**Screening crystals of two elements for a target mean nearest-neighbour distance**

The search looks among 13 crystals of two elements for one with a mean nearest-neighbour distance of 2.6846 Å, to within 0.0200 Å. Candidates are calculated one after the other with revPBE+D3(BJ) in Quantum ESPRESSO.

For each candidate, the mean atomic mass is already known:

```
candidate     structure  mean atomic mass (u)
MgO           rock salt                 20.15
MgTe        zinc blende                 75.95
Mg2Ge      antifluorite                 40.41
In2Au      antifluorite                142.20
ZnS              P6_3mc                 48.72
ZnTe        zinc blende                 96.49
Ga2Au      antifluorite                112.14
Al2Au      antifluorite                 83.64
ZnSe2              Pa-3                 74.44
CuBr          rock salt                 71.72
Mg2Si      antifluorite                 25.56
HgTe        zinc blende                164.09
Mg2Pb      antifluorite                 85.27
```

In earlier results for crystals of two elements, mean atomic mass and mean nearest-neighbour distance have mostly risen together, a higher mean atomic mass going with a larger mean nearest-neighbour distance. This helps decide which candidate to try. Starting with Mg2Pb, the mean nearest-neighbour distance comes out at 2.9233 Å. To bring the value down, a crystal with a lower mean atomic mass is chosen: Mg2Ge, at 40.41 u. It gives 2.7201 Å. A straight line through the last two results puts the target at a mean atomic mass of about 32.57 u. Among the crystals left, Mg2Si comes nearest, at 25.56 u, and gives 2.6945 Å. The search ends with Mg2Si, whose value of 2.6945 Å is close enough to 2.6846 Å, after three runs.